# Search over biaxial strain in the (001) plane for the volume per atom of MgGeN2 (Pna2_1)

Looking for the biaxial strain in the (001) plane that gives MgGeN2 (Pna2_1) a volume per atom of 11.797 Å³ (within 0.020 Å³). Using PBE in VASP. The available settings are -2.25, -1.5, -0.75 and 0 %. Nothing in between can be run.

Started at 0 %. Result: 12.063 Å³.

Value too high at this point. Stretching a crystal usually gives it more volume, so we try −1.5 % next. The run gives 11.808 Å³. The result is within the tolerance. The search is finished after two runs.